Using PBEsol in GPAW, the electron affinity is calculated for candidates from 12 films that contain sulfur in turn until one lies within 0.04 eV of 1.67 eV. Earlier calculations provide the mean nearest-neighbour distance of all candidates. They are collected in the table below.

```
candidate         crystal structure                     film  mean nearest-neighbour distance (Å)
AgBiSCl2(100)                  Cmcm                    6.0 Å                               2.4837
Al2S3(10-11)                   R-3c                    7.5 Å                               2.3460
GaCuSeS(11-20)                 P3m1                    3.9 Å                               2.2759
Cd3Se2S(010)                   Imm2                   12.7 Å                               2.5365
GeSnSeS(11-20)                  R3m                    4.0 Å                               2.5154
SnPbSeS(11-20)                 P3m1                    4.1 Å                               2.6794
BaMoS4(001)                  I4_1/a                   12.2 Å                               2.3451
CdHgS2(100)                  Pmn2_1                    4.2 Å                               2.4417
YNbSN2(11-20)                 P-6m2                    3.6 Å                               2.0860
Ge4Te2SeS(010)                   Cm                    4.0 Å                               2.5615
Cd2HgTeS2(11-20)               P3m1                    6.4 Å                               2.5338
Na2S(111)                         –  11 Å, Na at the surface                               2.8008
```

The candidates are films that contain sulfur. For such films that contain sulfur, earlier results link a larger mean nearest-neighbour distance with a smaller electron affinity in most cases. The choice relies on this link. GaCuSeS(11-20) is calculated first and gives 3.69 eV. The value exceeds the target, so the search moves to a larger mean nearest-neighbour distance. Na2S(111), at 2.8008 Å, gives 1.65 eV. This crystal is the one that was looked for, and the search ends here.